## Finding the share of S replaced by As that gives HgPbS2 (R3m) a chosen lattice parameter c

Here the share of S replaced by As serves as the setting to be tuned. The goal is a lattice parameter c of 22.513 Å for HgPbS2 (R3m), within 0.010 Å, as calculated with r2SCAN+rVV10 in VASP 6.6.1. Only the settings 0, 7.14, 12.5 and 25 % are accessible in the calculations.

At 12.5 %, the result is 22.818 Å.

The value exceeds the target. A second setting, 25 %, is tried to see how the result responds. It gives 23.102 Å.

The result moved away from the target. The search therefore turns to 0 %, on the opposite side, which gives 22.514 Å.

With 22.514 Å at 0 %, the target is reached. This took three runs.

The table below lists every run described above, in the order in which it was made.

| share replaced (%) | c (Å) |
|---|---|
| 12.5 | 22.818 |
| 25 | 23.102 |
| 0 | 22.514 |